**On finding a specified bulk modulus among crystals of three elements**

One of 11 crystals of three elements is to be identified whose bulk modulus comes to 114.32 GPa, within 10.00 GPa. The candidates are calculated in turn with MACE-MPA-0 in MACE 0.3.16. The following table lists the candidates together with their volume per atom, taken from earlier calculations.

| candidate | volume per atom (Å³) |
|---|---|
| VWN2 (P-3m1) | 9.5 |
| Zn3Ni3Sn2 (Pmm2) | 14.9 |
| Cu4GeP10 (R3m) | 17.3 |
| In2Ni2Au (P3m1) | 17.5 |
| Li2VSe2 (P-4m2) | 21.4 |
| Hf2CO (R-3m) | 12.2 |
| CoRu2W (P-6m2) | 13.8 |
| Zn5SeS4 (R3m) | 20.9 |
| CaCd5O6 (P-62m) | 16.2 |
| Al2CuO4 (spinel) | 9.7 |
| LaGd3O6 (Pm) | 15.0 |

Earlier results for crystals of three elements show that those with a larger volume per atom mostly have a lower bulk modulus. This guides the choice of the next candidate. The search begins with Li2VSe2. Its bulk modulus is 27.55 GPa. The value lies below the target. Choosing a smaller volume per atom, the next candidate is In2Ni2Au at 17.5 Å³, giving 101.89 GPa. A linear estimate from the last two results puts the target near a volume per atom of 16.8 Å³. The closest remaining candidate is Cu4GeP10, with 17.3 Å³, which yields 56.85 GPa. Contrary to expectation, the calculation for Cu4GeP10 moves the result away from the target. The volume per atom is therefore not decisive by itself. The search is continued. Being below the target, the result points to a crystal with a smaller volume per atom. For LaGd3O6, with 15.0 Å³, the calculation gives 116.37 GPa. With this result the search among the crystals is complete, after four runs.